# Finding the thickness of a film with (100) faces that gives MnAlGe (P4/nmm) the wanted net spin moment per atom

The question is at which thickness of a film with (100) faces the net spin moment per atom of MnAlGe (P4/nmm) reaches 0.836 μB, within 0.005 μB. We answer it with vdW-DF2 calculations in SIESTA. The structures weren't relaxed again. They had been relaxed with PBE before. Runs exist for 3.9, 5.8, 7.8 and 9.7 Å. Those are the only settings we can pick from.

We start at 9.7 Å and get 0.771 μB. So the opening run was at the edge of the range, and it gave too low a value. There is no room to go further out, which means every remaining candidate is on one side. We take 5.8 Å next and get 0.837 μB. That meets the target of 0.836 μB within the tolerance. The search took two runs in total.